The question here is which biaxial strain in the (0001) plane brings the strain normal to the plane of Mg2Zn3S5 (R3m) to 1.176 % within 0.200 %, and we address it with PET-MAD-S 1.6+D3(BJ) in UPET. Runs were possible at -3, -1.5, +1.5 and +3 % and at no other settings, which limits the question to these points.

The first run, at +3 %, gives −2.018 %. The value so far was too low. Because a crystal that is stretched in a plane usually gets thinner across it, the next run used −1.5 %, which gave 1.064 %. With 1.064 % at −1.5 %, the target of 1.176 % is met, and the search ends after two runs.